We want to find the pressure at which Ag3SbS3 (R3c) has a mean nearest-neighbour distance of 2.4382 Å, give or take 0.0004 Å. The runs use PBE in the unnamed code. The choice is limited to 0, 0.5, 1, 1.5 and 2 GPa. Runs at other settings are not possible.

We start at 0.5 GPa and obtain 2.4439 Å. The result so far is too high, and pressure usually brings the atoms closer together. On that basis the search continues with 1 GPa, which returns 2.4412 Å.

Following a straight line through the last two runs leads to roughly 1.56 GPa. The closest available setting, 1.5 GPa, yields 2.4391 Å. The last step went the right way but not far enough, so we go on to 2 GPa. It gives 2.4371 Å. The search ends without a match. The target of 2.4382 Å falls between the results for 1.5 GPa and 2 GPa, which are neighbours among the available settings, yet both miss it by more than the tolerance. Of the two, 1.5 GPa comes closest at 2.4391 Å. Interpolating linearly, the target would be reached at about 1.72 GPa.